**Searching crystals that contain aluminium for a target elastic constant C12**

Target: an elastic constant C12 of 29 GPa, within 4 GPa. Candidates: 11 crystals that contain aluminium. I calculate them one by one with PET-MAD-S 1.6+D3(BJ), in UPET 0.3.1. Known formation energies of the candidates, from earlier calculations:

```
candidate   structure  formation energy (eV/atom)
ScAl2InN4        R-3m                     -1.2647
Sc3Al4InN8       R-3m                     -1.5721
ZnAlPS            R3m                     -0.9016
Al3Ga2As5         R3m                     -0.5370
Al5Sb2P3          R3m                     -0.4395
Sc2Al2GaN5       R-3m                     -1.5520
AlAsSe2S2         P-4                     -0.4899
AlGa2InSe4       P3m1                     -0.6986
Al5AsN4           I-4                     -1.2216
Sc4AlN5        I4/mmm                     -2.0894
Sc2AlN3         P-3m1                     -2.0104
```

I rely on a trend seen in earlier results for crystals that contain aluminium: a higher formation energy usually means a lower elastic constant C12. The first calculation, for ZnAlPS, gives 50 GPa. Too high. Moving to a higher formation energy, the next choice is AlGa2InSe4 (-0.6986 eV/atom), which yields 27 GPa. The search ends with AlGa2InSe4: 27 GPa.